The task: find the pressure at which Sc (hcp) has a shortest interatomic distance of 3.176 Å, give or take 0.020 Å. Calculations with PBE, run in the unnamed code, will answer it. Keep in mind that runs can only be done at the following settings: -2, -1, 0, 2.1, 15, 22.5 and 30 GPa.

As a first run, we take 0 GPa. This gives 3.216 Å. So far the value is too high. Since pressure usually brings the atoms closer together, the next setting should lie on the side this points to, so we try 22.5 GPa. It gives 2.929 Å. Next, we draw a straight line through the last two points. It meets the target near 3.1 GPa, so we run at 2.1 GPa, the closest setting, and get 3.176 Å. We are now within the tolerance, which ends the search after three runs.